Among 12 crystals of space group P6_3/mmc that contain iron, one with a net spin moment per atom outside the frozen 4f shells of 1.56 μB is sought, within 0.06 μB. The candidates are calculated one by one with PBE in VASP 6.6.1.

Earlier calculations give the volume per atom for every candidate. They are listed here.

| candidate | volume per atom (Å³) |
|---|---|
| Sm3Fe3B2C3 | 14.3 |
| Dy2FeSn3 | 23.2 |
| TbCdFe4 | 15.4 |
| Ho3GaFe6Ni2 | 15.2 |
| NdZnFe3Ni2 | 14.6 |
| Sm10Cd3Fe | 29.5 |
| DyY9In3Fe | 28.4 |
| SmZn2Fe9 | 13.7 |
| Sm9FeMo4 | 25.3 |
| Tb9FeMo4 | 24.1 |
| Dy10Ga3Fe | 26.1 |
| Sm4Cr5Fe3 | 17.6 |

Earlier results for crystals of space group P6_3/mmc that contain iron show a trend. Those with a larger volume per atom mostly have a smaller net spin moment per atom outside the frozen 4f shells. This trend guides the choice of candidates.

The first candidate is Dy10Ga3Fe. Its net spin moment per atom outside the frozen 4f shells comes out as 0.00 μB. The value is too low. The next crystal, SmZn2Fe9, has a smaller volume per atom of 13.7 Å³. The result is 1.54 μB. This matches the target of 1.56 μB within the tolerance. The search ends with this crystal.